In this protocol the density of 16 crystals that contain antimony is calculated one crystal after the other with MACE-MPA-0 in MACE 0.3.16 until one of them reaches 5.09 g/cm³ within 0.05 g/cm³.

The following table lists the mean atomic mass of each candidate, which is already known.

| candidate | structure | mean atomic mass (u) |
|---|---|---|
| Zn3Sb2P4 | P-43m | 62.6 |
| NaSbSe2 | R-3m | 75.7 |
| GaIn3SbP3 | R3m | 78.6 |
| Ga7SbAs7P | Cm | 72.8 |
| AlGa2SbAs2 | I-4m2 | 73.0 |
| Ga3InSb4 | P3m1 | 101.4 |
| Mg3Sb2 | P-3m1 | 63.3 |
| Li3Ni2SbO6 | C2/m | 29.7 |
| In4SbAs3 | Cm | 100.7 |
| AlIn3Sb2P2 | Cmm2 | 84.6 |
| Al2GaInSb4 | Cm | 90.7 |
| NbAl2SbO8 | Cm | 33.1 |
| CuAgSb2S4 | Pmn2_1 | 67.9 |
| KIn2SbC | P4mm | 80.5 |
| AlGaIn2Sb3As | Amm2 | 95.8 |
| Al4Sb2AsN | R3m | 55.0 |

Since earlier results for crystals that contain antimony show a higher density mostly accompanying a higher mean atomic mass, this relation serves as a guide in the search. The search starts with Zn3Sb2P4, whose density is calculated to be 4.34 g/cm³. Since the result lies below the target, we turn to a crystal with a higher mean atomic mass, namely Ga3InSb4 at 101.4 u. It gives 5.38 g/cm³. By a straight line through the last two results, the target lies near a mean atomic mass of 90.6 u. Al2GaInSb4 comes closest among the rest (90.7 u) and gives 4.81 g/cm³. The straight line through the last two results hits the target near 96.0 u in mean atomic mass. Of the crystals left, AlGaIn2Sb3As is nearest, with 95.8 u. It comes out at 5.06 g/cm³. This lies within the tolerance around the target of 5.09 g/cm³, so this crystal is the one sought, found after four runs.